The question addressed here is what strain along [001] under uniaxial stress gives Si5Ge (Imm2) a mean nearest-neighbour distance of 2.362 Å, allowing a deviation of 0.001 Å. It is answered by calculations with Tersoff in LAMMPS. Calculations are available only at 0, +1, +2 and +3 %.

A first calculation at 0 % gives a value of 2.359 Å. So far the value is too low. It is known that stretching a crystal usually moves its atoms apart. The search therefore continues with +1 %, and the result is 2.362 Å. This result is close enough to the target, within the stated tolerance, and the search ends at this point.